### Searching among crystals that contain silicon for a target longitudinal speed of sound

For a set of 13 crystals that contain silicon, the task is to find one with a longitudinal speed of sound of 7.26 km/s, within 0.10 km/s. Candidates are calculated one by one with PBEsol in the unnamed code.

The candidates and their known mean atomic masses are listed in the table.

```
candidate              mean atomic mass (u)
PtSi (Pnma)                           111.6
SiSn (P2_1)                            73.4
Mg2SiGeAs4 (I-4)                       56.1
TaSiC2 (R3m)                           58.3
PtIrSi (half-Heusler)                 138.5
Si2Ge3Sn (Imm2)                        65.5
Ta2SiGe (Cmmm)                        115.7
Sr2HfSiO6 (Fm-3m)                      47.8
Cu2HgSiSe3S (Cm)                       78.1
Ta2SiC (Pmm2)                         100.5
Mg4HfSiO8 (F-43m)                      30.8
RuSiGe (P4/nmm)                        67.3
SiGe3Sn2 (Imm2)                        80.6
```

The next candidate was chosen using a trend from earlier results for crystals that contain silicon: a higher mean atomic mass mostly goes with a lower longitudinal speed of sound.

For the first candidate, Ta2SiC, the result is 5.28 km/s. This is too low, so a crystal with a lower mean atomic mass is next: Mg2SiGeAs4, whose mean atomic mass is 56.1 u. It gives 4.91 km/s. Mg2SiGeAs4 moves the result away from the target instead of closer, so other factors besides the mean atomic mass matter. The search goes on. Since the value is too low, the next candidate is Mg4HfSiO8, with a lower mean atomic mass of 30.8 u. Its result is 7.17 km/s. This crystal is therefore the one the search was looking for.